Question: at which biaxial strain in the (001) plane does the minimum direct gap of La2YAl3O9 (Cmmm) reach 3.226 eV, within 0.020 eV? The answer is obtained from PBEsol calculations in Quantum ESPRESSO. Calculations are available only at 0, +0.8, +1.6 and +2.4 %.

Starting at +0.8 %, the value obtained is 3.334 eV. The result lies above the target. To find out which way the value moves, a run at +2.4 % is made, giving 3.132 eV. By a linear estimate from the two latest runs, the target lies at about +1.66 %. The run is made at +1.6 %, the nearest possible setting, and gives 3.233 eV. The target is reached at +1.6 % (3.233 eV) in three runs.

Below, each run described above appears in the order it was made.

| strain (%) | minimum direct gap (eV) |
|---|---|
| 0.8 | 3.334 |
| 2.4 | 3.132 |
| 1.6 | 3.233 |